At which biaxial strain in the (11-20) plane would the density of CdZnS2 (P3m1) come to 4.44 g/cm³, within 0.01 g/cm³? This was determined by PBEsol calculations in VASP 6.6.1. Only the settings 0, +1.5, +3 and +4.5 % were available for the runs.

At 0 %, the first run gave 4.58 g/cm³.

Because stretching a crystal usually lowers its density, a result that was too high indicated which side to search next. The workflow ran +1.5 % and obtained 4.51 g/cm³.

From the last two runs, a linear estimate placed the target near +3.0 %. The nearest available setting, +3 %, gave 4.44 g/cm³.

The tolerance was met at this point, and the search ended.